Target: an electron affinity of 1.306 eV within 0.200 eV, among 10 films that contain fluorine. Each candidate is calculated in turn with HSE06@PBE in GPAW. Structures were relaxed beforehand with LDA. Earlier calculations give the band gap of each candidate:

| candidate | crystal structure | film | band gap (eV) |
|---|---|---|---|
| RbGaHF3(100) | – | 7 Å, H at the surface | 7.7 |
| CaF2(311) | fluorite | 9.7 Å | 7.9 |
| CdF2(110) | fluorite | 5.6 Å | 5.0 |
| Cs2ZrF6(10-10) | P-3m1 | 10.7 Å | 8.5 |
| SrF2(110) | fluorite | 8.0 Å | 7.6 |
| ZnHgF4(100) | – | 10 Å, F at the surface | 3.4 |
| RbGaF4(100) | I-4m2 | 14.8 Å | 7.1 |
| Zn3Hg3Cl2F10(100) | – | 10 Å, Cl at the surface | 2.0 |
| MgZnF4(100) | Cmmm | 9.7 Å | 6.9 |
| PbClF(100) | P4/nmm | 4.0 Å | 4.8 |

For films that contain fluorine, earlier results link a larger band gap mostly to a smaller electron affinity. The choice of candidates follows this. First candidate: RbGaF4(100), 3.196 eV. Above the target, so a larger band gap is tried next. Cs2ZrF6(10-10), at 8.5 eV, gives 0.535 eV. The last two results, joined linearly, point to a band gap of about 8.1 eV. Of those left, CaF2(311) is closest (7.9 eV). Result 1.256 eV. Match found after three runs: this crystal meets 1.306 eV within tolerance.